**Finding the pressure that sets the effective hole mass of MoTeS (R3m)**

Which pressure brings the effective hole mass of MoTeS (R3m) to 0.711 mₑ? We accept results within 0.004 mₑ. Each run is done with GPAW 26.7.0 at the TASK level. Before these calculations, all structures had been relaxed with PBE+D3(BJ). The list of possible settings is fixed: 0, 1, 2 and 4 GPa. Runs at other settings are not possible.

At 4 GPa, the first calculation gives 0.681 mₑ. Run one sat at the edge of the available settings. The value it gave was too low. So the search can only move one way from here. Next up is 2 GPa, which gives 0.710 mₑ. The result falls within the tolerance. The search is done, with two runs in total.